### Matching a target defect formation energy within a set of copper interstitials in crystals that contain sulfur

This section searches 8 copper interstitials in crystals that contain sulfur for a defect formation energy of 0.64 eV within 0.03 eV. Each candidate is calculated in turn with MACE-MPA-0+D3(BJ) in MACE 0.3.16. The table below collects the maximum shift of a host atom of every candidate from earlier calculations.

| candidate | crystal structure | defect | max. shift of a host atom (Å) |
|---|---|---|---|
| W3MoSe3S5 | P3m1 | Cu interstitial, cell of 37 atoms | 0.24 |
| Ga8Se5S3 | P3m1 | Cu interstitial, cell of 49 atoms | 0.21 |
| HfSeS | P3m1 | Cu interstitial, cell of 37 atoms | 0.08 |
| W2TeS3 | P3m1 | Cu interstitial, cell of 25 atoms | 0.21 |
| Hf3Se2S4 | P-3m1 | Cu interstitial, cell of 37 atoms | 0.11 |
| Ga4Se3S | P3m1 | Cu interstitial, cell of 33 atoms | 0.21 |
| W2SeS3 | P3m1 | Cu interstitial, +1% biaxial strain in the (0001) plane, cell of 25 atoms | 0.16 |
| LiYS2 | R-3m | Cu interstitial, cell of 29 atoms | 0.29 |

Earlier results establish a rule that holds for copper interstitials in crystals that contain sulfur: the maximum shift of a host atom and the defect formation energy mostly rise together. This rule steers the search.

Our first calculation, for the Cu interstitial in Ga4Se3S, gives a defect formation energy of 0.92 eV. The result is too high. A smaller maximum shift of a host atom points to the Cu interstitial in W2SeS3, with 0.16 Å, and the calculation gives 0.65 eV. The value lies within the tolerance, so this is the crystal in question and no further candidates need checking.